**Band gap across crystals that contain indium: finding a match to the target**

The question is which of 11 crystals that contain indium has a band gap of 1.72 eV, within 0.06 eV. The band gap is calculated for one candidate at a time with PBE+D3(BJ) in VASP. These calculations start from structures that had already been relaxed with r2SCAN. Each candidate comes with a known mean atomic mass, listed here.

```
candidate   structure  mean atomic mass (u)
In5Bi2AsP2         Cm                 112.9
AlInSbP           R3m                  73.6
GaInS3             Cc                  56.1
In4Te5S            Cm                 112.9
AlIn2BSb4          Cm                  94.3
AlInS3             Cc                  47.6
InN          wurtzite                  64.4
In2Se3           R-3c                  93.3
InCdS2Br         C2/m                  74.3
InAlN2         Pmc2_1                  42.5
In3AsP2          P3m1                  80.2
```

For crystals that contain indium, earlier results show that the band gap is mostly smaller where the mean atomic mass is higher, so the search follows that trend.

Starting with In4Te5S, the calculation gives 0.56 eV.

That is too low, so the next candidate should have a mean atomic mass that is lower: AlInSbP, with 73.6 u. It gives 0.15 eV.

This is a step away from the target for AlInSbP, which the rule of thumb did not predict, so the mean atomic mass is not the whole story. The search continues with the remaining candidates. Being too low, this calls for a candidate with a mean atomic mass that is lower. AlInS3, at 47.6 u, gives 1.73 eV.

That matches the target of 1.72 eV, and the search ends after three runs.